We ask at which share of Ga replaced by In the density of Ga2O3 (R-3c) reaches 6.720 g/cm³, within 0.040 g/cm³, and answer with PBE calculations in the unnamed plane-wave code. Runs are available at 0, 25, 50, 75 and 100 % and at no other setting, so the answer must be one of these.

A first calculation at 100 % gives 6.963 g/cm³.

Our first choice is the setting at one end of the range, and the result is too high. Only one side is left to search. We continue with 50 %, which gives 6.730 g/cm³.

This result meets the target within the tolerance, and the search ends.